At which share of Sc replaced by In does the mean nearest-neighbour distance of ScN (rock salt) reach 2.27 Å, within 0.01 Å? Calculations with LDA in SIESTA answer this. Only the settings 0, 25, 50, 75 and 100 % are available for a run, and the search stays within them.

At 25 %, the first calculation yields 2.25 Å.

The result lies below the target, and one run leaves the direction open. We therefore calculate at 75 % and find 2.30 Å.

A linear estimate from the last two runs puts the target near 45 %. We run the nearest available setting, 50 %, and obtain 2.27 Å.

With this value inside the tolerance, no further run is needed.